You want to know which of 11 crystals that contain lithium comes to an elastic constant C11 of 56 GPa, give or take 8 GPa. I work through them one at a time with SevenNet-l3i5+D3(BJ) in SevenNet. Earlier calculations give the volume per atom for each candidate, listed below.

| candidate | structure | volume per atom (Å³) |
|---|---|---|
| Li2BiCl5 | I4/m | 23.907 |
| LiGaSe2 | I-42d | 22.762 |
| NaLiNbSbO6 | R3 | 11.311 |
| LiScO2 | R-3m | 12.357 |
| LiCd5O3F5 | R3m | 15.317 |
| LiTaNbAgO6 | R3 | 12.297 |
| Li2TaNbO6 | R-3 | 10.779 |
| RbLiBrCl | R3m | 26.447 |
| LiPbBO4 | I-4 | 11.818 |
| LiAsO3 | R-3c | 10.823 |
| Li2CdGeSe4 | I-42m | 23.938 |

Earlier results for crystals that contain lithium show that those with a larger volume per atom mostly have a lower elastic constant C11, and I use that to guide the choice.

1. For LiPbBO4, the first candidate, the elastic constant C11 comes out at 120 GPa.
2. Too high, so I move to a larger volume per atom. LiCd5O3F5 has 15.317 Å³ and comes out at 102 GPa.
3. From the last two results, a straight line gives about 24.259 Å³ for the volume per atom. I take Li2CdGeSe4 (23.938 Å³), the nearest candidate left, and get 52 GPa.

That is within the tolerance, so this is the crystal the search was for.